Determination of the biaxial strain in the (0001) plane at which ZrWSeS3 (P3m1) reaches a specified mean nearest-neighbour distance

The question addressed here is what biaxial strain in the (0001) plane gives ZrWSeS3 (P3m1) a mean nearest-neighbour distance of 2.488 Å, within 0.002 Å. It is answered by a sequence of r2SCAN+D3(BJ) calculations in VASP. Calculations are available only at the following settings: -2.4, -1.2, 0, +1.2 and +2.4 %.

The search begins at 0 %, where the result is 2.509 Å. So far the result is too high. It is known that stretching a crystal usually moves its atoms apart. The search therefore moves to −2.4 %, which yields 2.489 Å. The deviation from the target is within the tolerance, and the search stops here.